Setting the density of LiAlO2 (R-3m) by varying the biaxial strain in the (0001) plane

At what biaxial strain in the (0001) plane does the density of LiAlO2 (R-3m) reach 3.269 g/cm³, to within 0.010 g/cm³? We answer this with PBEsol calculations in the unnamed plane-wave code. Calculations are available only at -2.4, -1.2, 0, +1.2 and +2.4 %, so the answer has to be one of these settings.

At −1.2 %, the starting point, the result is 3.476 g/cm³. With the value too high, the relevant fact is that stretching a crystal usually lowers its density. Accordingly the next run uses 0 %, giving 3.403 g/cm³. From a straight line through the two latest points, the target should lie at roughly +2.2 %. A run at +2.4 %, the nearest setting to this, yields 3.264 g/cm³. That is close enough to 3.269 g/cm³, and the search stops after three runs.